**Adjusting the biaxial strain in the (0001) plane to reach a set effective hole mass in Zn2SiSnO6 (R3)**

The biaxial strain in the (0001) plane at which the effective hole mass of Zn2SiSnO6 (R3) attains 2.75 mₑ, within 0.03 mₑ, was located by means of PBEsol calculations in VASP. Runs are available at 0, +0.8, +1.6 and +2.4 % and at no other settings.

An initial calculation at 0 % returned 2.19 mₑ. The result at the limiting setting was too low, which left a single direction open for the search. The value obtained with +1.6 % was 2.33 mₑ. The last step moved in the right direction but not far enough, so the next calculation was made further on, at +2.4 %. It gave 2.75 mₑ. The result is within the tolerance, and no further runs were needed. In total the search took three runs.